Calculations with MACE-MPA-0 in MACE determine the biaxial strain in the (001) plane that brings the density of Sr2HfTiO6 (P4/m) to 6.37 g/cm³ within 0.01 g/cm³. The available settings are limited to -1.5, -0.75, 0, +0.75 and +1.5 %.

Starting at 0 %, the result is 6.31 g/cm³.

As stretching a crystal usually lowers its density, a value that is too low points to -0.75 %. That run gives 6.37 g/cm³. That matches 6.37 g/cm³ within tolerance, and the search stops here, after two runs.